Suppose we need the mean nearest-neighbour distance of SiC (R3m) to be 1.8722 Å, to within 0.0009 Å. At which strain along [1-100] under uniaxial stress does that happen? Calculations with PET-OMAD-S in UPET can tell us. Keep in mind that runs can only be done at the following settings: -1.5, -0.75, 0, +0.75 and +1.5 %.

At +0.75 %, the first run comes out at 1.8887 Å. So far the value is too high. Since stretching a crystal usually moves its atoms apart, the next setting should lie on the side this points to, so we try 0 %. It gives 1.8862 Å. Since the last step helped but did not go far enough, we continue to -0.75 %, which yields 1.8790 Å. A straight line through the last two runs reaches the target at about -1.46 %. The nearest available setting is -1.5 %, which gives 1.8721 Å. That is within the tolerance of the target, so the search is finished.